### Finding the strain along [010] under uniaxial stress that gives TiSi2 (Fddd) a desired volume per atom

At which strain along [010] under uniaxial stress does the volume per atom of TiSi2 (Fddd) come to 13.619 Å³, within a tolerance of 0.020 Å³? To answer this, a series of PBEsol calculations was run in the unnamed code. Calculations are available only at -1.5, -0.75, 0, +0.75 and +1.5 %, so the answer can be given only in terms of these settings.

Starting at 0 %, the first run returns 13.788 Å³.

The value obtained so far is too high, and since stretching a crystal usually gives it more volume, the next run was placed at −1.5 %, which gave 13.610 Å³. This falls within the tolerance around the target of 13.619 Å³, so the search closes after two runs.